The target was a volume per atom of 20.55 Å³, within 0.04 Å³, for Si7Ge (P-4m2), to be reached by choosing the biaxial strain in the (001) plane. The calculations were done with PBE in VASP 6.6.1. Runs were possible only at -3, -2, -1 and 0 %.

The first run, at 0 %, gave 20.79 Å³. The value so far was too high. Since stretching a crystal usually gives it more volume, the next run used −2 %, which gave 20.26 Å³. The straight line through the two latest points met the target at about −0.9 %. At −1 %, the nearest available setting, the result was 20.52 Å³. That value was close enough to 20.55 Å³, and the search stopped there, having taken three runs.